**Screening crystals of four elements for a target volume per atom**

Which of 10 crystals of four elements has a volume per atom of 22.6 Å³, within 0.6 Å³? We calculate the volume per atom for one candidate at a time with SCAN in VASP 6.6.1.

Each candidate's mean atomic mass is already known. It is listed below.

```
candidate    structure  mean atomic mass (u)
Al3CoNiRu         P3m1                  49.9
Ag6SbAsO8          P23                  60.7
Ga5SbAs2P2        Imm2                  68.2
BaHfP2O8         P-3m1                  42.1
AlGa2In3Sb6       P31m                 103.5
Li2TaNbO6           R3                  38.4
InAgPCl          P-6m2                  72.3
ScAl2Ga2N5         R3m                  30.8
Hf2WMoSi8         Cmm2                  71.8
ZrTiCN             R3m                  41.3
```

For crystals of four elements, earlier results link the two properties. Those with a higher mean atomic mass mostly have a larger volume per atom. The next candidate is chosen on this basis.

First candidate: ScAl2Ga2N5. Result: 11.6 Å³. The result is below the target. Next is Ag6SbAsO8, whose mean atomic mass is higher, at 60.7 u. It gives 14.8 Å³. Below the target, so we move to a higher mean atomic mass. InAgPCl has 72.3 u and gives 25.3 Å³. Linear estimate: a mean atomic mass of about 69.3 u. Nearest remaining candidate: Ga5SbAs2P2 (68.2 u). Result: 22.8 Å³. The search is complete. This is the crystal it was looking for.